Finding the biaxial strain in the (0001) plane at which Cd4TeSe2S (P3m1) reaches a given strain normal to the plane

At which biaxial strain in the (0001) plane does the strain normal to the plane of Cd4TeSe2S (P3m1) come to −0.888 %, to within 0.080 %? We answer this question with PET-OMat-S calculations in UPET. Runs may be carried out at -1, -0.5, +0.5 and +1 %, and at no other settings.

We begin at −0.5 %, which yields 0.373 %.

Because a crystal that is stretched in a plane usually gets thinner across it, a result that is too high tells us on which side of the current setting to look. The next run uses +1 % and yields −0.839 %. This value is close enough to −0.888 %, and the search is complete after two runs.